We look for the biaxial strain in the (0001) plane at which Si7SnC8 (P3m1) has a band gap of 0.77 eV, within 0.02 eV. The runs use PBE in Quantum ESPRESSO 7.5. The set of settings for which results can be obtained is limited to -1.6, -0.8, 0, +0.8 and +1.6 %.

A first calculation at 0 % returns 0.90 eV.

Since the value exceeds the target and one run gives no direction, the next run is at -1.6 %. The result is 0.64 eV.

A line through the last two points meets the target at about -0.80 %. The run at -0.8 %, the nearest setting, yields 0.77 eV.

The deviation from the target 0.77 eV is within the tolerance. The search ends here.